Goal: a band gap of 0.65 eV (within 0.02 eV) for HfS2 (CdI2 type), reached by changing the biaxial strain in the (0001) plane. Calculations were done with PBE+D3(BJ) in VASP. Calculations could be set up at -3.6, -2.4, -1.2 and 0 % and at no other settings.

We started at −1.2 %, which gave 0.79 eV.

Because the value was too high and one run gave no direction, we made a second run at −3.6 %. It came out at 0.45 eV.

Drawing a straight line through the last two results put the target near −2.2 %. The closest setting we could use was −2.4 %. It gave 0.66 eV.

This was close enough to 0.65 eV, which ended the search after three runs.

Below, the runs described so far are listed in the order they were carried out.

```
strain (%)  band gap (eV)
−1.2                 0.79
−3.6                 0.45
−2.4                 0.66
```